## Matching a target band gap within a set of crystals that contain chlorine

We want to find, among 11 crystals that contain chlorine, one whose band gap is 4.6 eV to within 0.2 eV. Each candidate is calculated in turn with LDA in SIESTA 5.4.2. For guidance, the table below gives the known mean atomic mass of each candidate.

\begin{tabular}{lrr}
\hline
candidate & structure & mean atomic mass (u) \\
\hline
Cu4BrCl3 & P-43m & 55.1 \\
Cs2CuCl4 & I4/mmm & 67.3 \\
NbSbP2Cl2 & P-6m2 & 57.9 \\
K2BrCl & R-3m & 48.4 \\
AgBiSCl2 & Cmcm & 84.0 \\
LiAgCl2 & R-3m & 46.4 \\
CsRbInCuCl6 & F-43m & 60.9 \\
MgZnCl4 & C2/m & 38.6 \\
Li4BrCl3 & Pm-3m & 26.8 \\
CdCl2 & Pnnm & 61.1 \\
Cu4I3Cl & P-43m & 83.8 \\
\hline
\end{tabular}

For crystals that contain chlorine, earlier results suggest that the mean atomic mass and the band gap mostly move in opposite directions, so those with a higher mean atomic mass tend to have a smaller band gap. This guides the choice.

A first calculation for Cu4BrCl3 gives a band gap of 1.0 eV.

Below target. A candidate with a lower mean atomic mass is taken: Li4BrCl3, mean atomic mass = 26.8 u, giving 6.3 eV.

Drawing a straight line through the two latest results suggests a mean atomic mass of roughly 35.9 u. The closest remaining crystal is MgZnCl4, at 38.6 u, which yields 4.6 eV.

That matches the target of 4.6 eV closely enough, and this crystal is the one the search was after.